The aim is the share of In replaced by Al at which the lattice parameter a of InAs (zinc blende) comes to 5.8323 Å, within 0.0200 Å. The runs use PBE in ABINIT 10.8.3. No setting other than 0, 25, 50, 75 and 100 % can be run.

The search starts at 0 %, which gives 6.1931 Å.
Starting from an end of the range gave a value that was too high. All remaining settings lie on one side, and 25 % is next. The result is 6.0713 Å.
A straight line through the two latest results meets the target near 74 %, so the next run uses 75 % and gives 5.8378 Å.
With 5.8378 Å at 75 %, the target is met after three runs.